At which biaxial strain in the (100) plane does the volume per atom of AlGaIn2As4 (Pm) reach 25.65 Å³, within 0.10 Å³? SevenNet-l3i5 calculations in SevenNet answer this. Calculations are available only at the following settings: -3, -1.5, 0, +1.5 and +3 %.

The first run, at -1.5 %, gives 26.13 Å³. Because stretching a crystal usually gives it more volume and the value so far is too high, -3 % is the setting to try next. It gives 25.61 Å³. The target of 25.65 Å³ is thus met within the tolerance, and the search stops here. An interpolation between the runs gives about -2.88 % for exactly 25.65 Å³.